### A target bulk modulus among crystals of space group Cm

The task is to find, among 11 crystals of space group Cm, a crystal with a bulk modulus of 65 GPa, to within 4 GPa. Each candidate is calculated separately with LDA in CP2K.

For each candidate the volume per atom is already known from previous calculations, as shown below.

| candidate | volume per atom (Å³) |
|---|---|
| GeSn2Te3Se | 28.836 |
| ZnCd2HgSe4 | 26.139 |
| TiMoS4 | 16.871 |
| Al2InSb2As | 27.821 |
| Ge2SnS3 | 20.564 |
| Ga3InAsN3 | 14.640 |
| InTlN2 | 16.222 |
| GeSn2TeSe3 | 25.724 |
| Si4GeSn3 | 24.413 |
| Sb4TeSe5 | 26.653 |
| Sn3Se4S2 | 23.591 |

Earlier results for crystals of space group Cm show that those with a larger volume per atom mostly have a lower bulk modulus. This guides the choice of the next candidate.

1. For Sn3Se4S2, the first candidate, the calculation gives 39 GPa.
2. Since the value is below the target, the next choice is TiMoS4, whose volume per atom is smaller at 16.871 Å³. The result is 68 GPa.

With this result the target of 65 GPa is met, and the search among the crystals is complete.